Goal: find the strain along [11-20] under uniaxial stress at which BiSbTe3 (P3m1) has a band gap of 0.264 eV (±0.010 eV). All runs used r2SCAN+D3(BJ) in VASP 6.6.1. Runs are only available at 0, +1.5, +3 and +4.5 %.

Starting at 0 %: 0.425 eV. The value from the first run, at the edge of the available settings, is too high. That leaves one direction only, and +1.5 % gives 0.357 eV.

Drawing a straight line through the last two results gives about +3.6 %. At +3 %, the closest setting, the result is 0.265 eV. That meets the target of 0.264 eV within the tolerance, so no further runs are needed.

Full list of runs, in the order in which they were done:

| strain (%) | band gap (eV) |
|---|---|
| 0 | 0.425 |
| 1.5 | 0.357 |
| 3 | 0.265 |